At which strain along [001] under uniaxial stress does the minimum direct gap of BaZr2PbO6 (Pmm2) reach 5.025 eV, within 0.008 eV? We answer this with HSE06@PBE calculations in GPAW 26.7.0. Before these calculations, the structures had been relaxed with LDA, which is not the method used for the values here. Keep in mind that runs are possible only at -1.5, 0, +1.5 and +3 %.

The first run, at -1.5 %, gives 4.891 eV. The first run used a setting at one end of the range, and its value came out too low. That leaves only settings on one side, so the next run uses 0 %, which gives 4.963 eV. From the last two runs, a straight line suggests +1.3 %. We take the nearest available setting, +1.5 %, and obtain 5.022 eV. With this, we are within the tolerance of the target, and no further runs are needed.